### Tuning the mean nearest-neighbour distance of Li2CuO2 (Immm) by adjusting the strain along [010] under uniaxial stress

Which strain along [010] under uniaxial stress gives Li2CuO2 (Immm) a mean nearest-neighbour distance of 1.932 Å, within 0.001 Å? To find out, we ran SevenNet-0+D3(BJ) calculations in SevenNet 0.13.0 at several settings. We were able to run the calculations at 0, +0.5, +1 and +1.5 %, and at no other settings.

Starting at 0 %, we obtain 1.915 Å. With the value too low, the choice of the next setting follows from the fact that stretching a crystal usually moves its atoms apart. Accordingly, +0.5 % is tried next, and it yields 1.921 Å. Based on a linear estimate through the last two runs, the target should lie at about +1.42 %. At +1.5 %, the nearest available setting, the result is 1.932 Å. This is within the tolerance of the target, so the search ends here.